Task: find which of 12 single layers that contain sulfur had an electron affinity of 5.326 eV, within 0.060 eV. The electron affinity was calculated with PBE+D3(BJ) in GPAW, one candidate at a time. The table below records the band gap of the candidates, taken from earlier calculations.

| candidate | band gap (eV) |
|---|---|
| NbReWS6 | 1.40 |
| Pt2SnS6 | 1.99 |
| NbMoS4 | 0.00 |
| Ta2S5 | 0.26 |
| ZrTi2SnS8 | 0.37 |
| Pt3SnS8 | 1.32 |
| TaIrS4 | 0.46 |
| ZrHf2Se2S4 | 0.80 |
| TiSnS4 | 0.00 |
| ZrHfSe3S | 0.51 |
| ZrHfSeS3 | 0.81 |
| In8Se5S3 | 1.75 |

Guide for the choice: in earlier results for single layers that contain sulfur, those with a larger band gap mostly had a smaller electron affinity. The first crystal calculated was Ta2S5, with a result of 5.636 eV. Result too high. Moved to a larger band gap with ZrHfSe3S (0.51 eV): 5.124 eV. The last two results, joined by a straight line, placed the target near a band gap of 0.41 eV. The nearest candidate left, ZrTi2SnS8 at 0.37 eV, was run next and gave 5.816 eV. A straight line through the last two results put the target at a band gap of about 0.47 eV. Of those left, TaIrS4 came nearest (0.46 eV) and gave 5.350 eV. That matched the target of 5.326 eV within the tolerance, and the search among crystals stopped here.